Our search covers 13 crystals of space group P3m1. The target is an elastic constant C12 of 105 GPa with a tolerance of 6 GPa. Each step is one calculation with PET-OMAD-S in UPET. Before we begin, it helps to see what is known. Earlier calculations give the following mean nearest-neighbour distances for the candidates.

\begin{tabular}{lr}
\hline
candidate & mean nearest-neighbour distance (Å) \\
\hline
CaAl2GaAs & 2.608 \\
CdPbSe2 & 2.706 \\
InCuAu2Sb & 2.705 \\
ZrNbWC3 & 2.220 \\
GaInAs2N4 & 2.007 \\
MgZnBeTe3 & 2.556 \\
ScGaInN3 & 2.202 \\
In2BP3 & 2.258 \\
Sc2InN3 & 2.098 \\
HfTaWC3 & 2.211 \\
Al2GaAs3 & 2.456 \\
AlInBi2 & 2.796 \\
ScAl2GaN4 & 1.930 \\
\hline
\end{tabular}

Earlier results for crystals of space group P3m1 show that those with a larger mean nearest-neighbour distance mostly have a lower elastic constant C12. We use this to guide the choice.

We start the search with CdPbSe2 and obtain 29 GPa. Too low. To bring the value up, we move to a smaller mean nearest-neighbour distance. The next candidate is In2BP3 with 2.258 Å, and it gives 53 GPa. The value is below the target. We therefore choose GaInAs2N4, which has a smaller mean nearest-neighbour distance of 2.007 Å, and obtain 162 GPa. A linear estimate from the last two results points to a mean nearest-neighbour distance of about 2.138 Å. Among the remaining crystals, Sc2InN3 is closest at 2.098 Å, and it yields 109 GPa. That is close enough to 105 GPa, and the search ends with this crystal.